The transverse speed of sound was to come to 5.0 km/s, within 0.1 km/s, for one of 11 crystals of three elements. The candidates were calculated singly with PET-OMat-S+D3(BJ) in UPET 0.3.1.

Known values of the mean atomic mass for the candidates were as follows:

```
candidate             mean atomic mass (u)
In4SbP3 (P-43m)                      84.25
AlGa2As3 (Cm)                        65.20
GaAlN2 (P3m1)                        31.18
Ba2PI (R-3m)                        108.13
Hf3Si3P8 (C2)                        61.97
GaAlP2 (R3m)                         39.66
LuNiP (half-Heusler)                 88.21
ScAl5N6 (C2/m)                       21.99
Na2PdC2 (P-3m1)                      35.28
Ge3Sn3N8 (Imm2)                      49.01
Si3Ge6Sn5 (R3m)                      79.54
```

Among crystals of three elements, earlier results had shown that the transverse speed of sound was mostly lower where the mean atomic mass was higher. The candidates were picked with this in mind.

1. First, ScAl5N6 was calculated: 6.7 km/s.
2. The value was above the target. A higher mean atomic mass was needed, and Ge3Sn3N8, at 49.01 u, gave 4.1 km/s.
3. From the last two results, a linear estimate placed the target near a mean atomic mass of 39.66 u. The candidate closest to this, GaAlP2 with 39.66 u, gave 3.9 km/s.
4. Against the rule of thumb, GaAlP2 took the result further from the target. The mean atomic mass was clearly not the only factor, and the search continued. Since the value fell short of the target, GaAlN2, with its lower mean atomic mass of 31.18 u, was taken next, giving 5.0 km/s.

This was the crystal that was sought, and the search stopped after four runs.